Finding the biaxial strain in the (001) plane that gives GaP (zinc blende) a chosen density

At which biaxial strain in the (001) plane does the density of GaP (zinc blende) reach 3.92 g/cm³, within 0.01 g/cm³? Calculations with MACE-MPA-0 in MACE 0.3.16 answer this. Calculations are available only at the following settings: -2.4, -1.2, 0, +1.2 and +2.4 %.

At 0 %, the first calculation gives 4.00 g/cm³.

The value so far is too high. Since stretching a crystal usually lowers its density, the next setting should lie on the side this indicates, so we try +1.2 %. It gives 3.96 g/cm³.

A linear estimate from the last two runs puts the target at about +2.4 %. The nearest setting we can use is +2.4 %, and it gives 3.92 g/cm³.

This lies close enough to the target, and we stop here.